We look for the share of N replaced by C that brings the mean nearest-neighbour distance of ZrN (rock salt) to 2.303 Å, allowing a deviation of 0.003 Å. The runs are PBEsol calculations carried out in the unnamed plane-wave code. Here the available settings are 0, 25, 50, 75 and 100 %, and results exist for no others.

The first run, at 100 %, gives 2.334 Å. We started at one end of the available settings, and the value there is too high. Only the settings on the opposite side can help, so the next run uses 75 % and yields 2.320 Å. A linear estimate based on the last two runs gives about 45 %. The nearest possible setting, 50 %, yields 2.304 Å. Since this lies within the tolerance of the target value, we stop here, having made three runs in total.